**Selection by band gap among crystals that contain tin**

Target for this search: a band gap of 4.0 eV, within 0.2 eV, among 11 crystals that contain tin. The candidates are calculated one by one with TASK in GPAW 26.7.0. Prior to these calculations, all structures had been relaxed using PBEsol. The mean atomic mass of each candidate, known beforehand, is given in the table below.

```
candidate              mean atomic mass (u)
Ba3CdSn4O12 (Pmm2)                    59.56
Mg2GeSnO6 (R3)                        33.59
ZrHfPd2Sn2 (P-4m2)                   120.00
HfSi2SnO8 (Pmmm)                      40.11
Si5SnN8 (I-4)                         26.51
ZrTiSn2O6 (I4mm)                      47.25
Cd2GeSnO6 (R3)                        51.22
BaSrTiSnO6 (F-43m)                    48.75
TiNiSn (half-Heusler)                 75.09
Li8SnO6 (R-3)                         18.01
SiGeSnN4 (I2_12_12_1)                 39.35
```

For crystals that contain tin, previous results indicate that the band gap is mostly smaller when the mean atomic mass is higher. This is used to order the candidates. The first calculation, for Si5SnN8, yielded 4.6 eV. The value lies above the target. The next calculation was for SiGeSnN4, which has a higher mean atomic mass (39.35 u), and the result was 2.8 eV. Drawing a straight line through the previous two results pointed to a mean atomic mass of about 30.79 u. Among those left, Mg2GeSnO6 (33.59 u) was closest. Its result was 4.1 eV. The result matches the target of 4.0 eV, so this is the crystal that was looked for. The search took three runs.